Search over shear strain between [110] and [001] for a chosen minimum direct gap of ZnTe (zinc blende)

The task is to find the shear strain between [110] and [001] at which the minimum direct gap of ZnTe (zinc blende) reaches 1.71 eV, within 0.01 eV. Each run is a GLLB-SC calculation in GPAW. These calculations start from structures relaxed with another method, HSE06. The set of permitted settings is limited to 0, +1.12, +2.25 and +3.38 %.

Starting at 0 %, the run returns 1.87 eV. With the first run at an end of the range and its value too high, only one direction is left to explore. The workflow continues with +2.25 %: 1.76 eV. A straight line through the last two runs reaches the target at about +3.3 %. The nearest available setting is +3.38 %, which gives 1.71 eV. At +3.38 % the value is 1.71 eV, which meets the target. The search ends after three runs.